## Exercise: setting the band gap of ZnCO3 (R-3c) by changing the pressure

In this exercise, we look for the pressure at which ZnCO3 (R-3c) has a band gap of 3.731 eV, to within 0.008 eV. The calculations use PBEsol in Quantum ESPRESSO. The settings you can choose from are 0, 5, 10, 15 and 20 GPa, and nothing in between can be run.

At 0 GPa, the first calculation gives 3.652 eV.

Our first run sat at the end of the range of settings, and its value came out too low. Only settings on one side remain, so we try 5 GPa next, which gives 3.730 eV.

That is close enough to the target of 3.731 eV, and we stop after two runs.